Finding the biaxial strain in the (001) plane that gives CdSb (Pbca) the wanted density

Calculations with SIESTA 5.4.2 at the vdW-DF-C09 level are employed to determine the biaxial strain in the (001) plane at which the density of CdSb (Pbca) equals 6.65 g/cm³ within 0.01 g/cm³. Because runs can be performed only at 0, +0.5, +1 and +1.5 %, the discussion that follows is confined to these settings.

At +1 %, the initial calculation yields 6.69 g/cm³.

The result so far was too high, and since stretching a crystal usually lowers its density, the next run used +1.5 %, which gave 6.65 g/cm³. This value is within the tolerance of the target, so no further runs were needed, and the search was complete after two runs.